**Search over pressure for a target mean nearest-neighbour distance in BaZrAl2O6 (P4/mmm)**

Sought here is the pressure that gives BaZrAl2O6 (P4/mmm) a mean nearest-neighbour distance of 1.9888 Å within 0.0010 Å. The values come from rigid-ion Morse in LAMMPS. Sampling is restricted to 0, 2.5, 5 and 10 GPa, with nothing in between.

At 2.5 GPa, the first run gives 1.9957 Å. It is known that pressure usually brings the atoms closer together. With the current value too high, that points to 10 GPa, and the run there gives 1.9770 Å. A straight line through the last two runs reaches the target at about 5.3 GPa. The nearest available setting, 5 GPa, gives 1.9892 Å. This falls within the tolerance, so the search for 1.9888 Å ends with three runs.

For reference, every run from the steps above is collected here, in order.

| pressure (GPa) | mean nearest-neighbour distance (Å) |
|---|---|
| 2.5 | 1.9957 |
| 10 | 1.9770 |
| 5 | 1.9892 |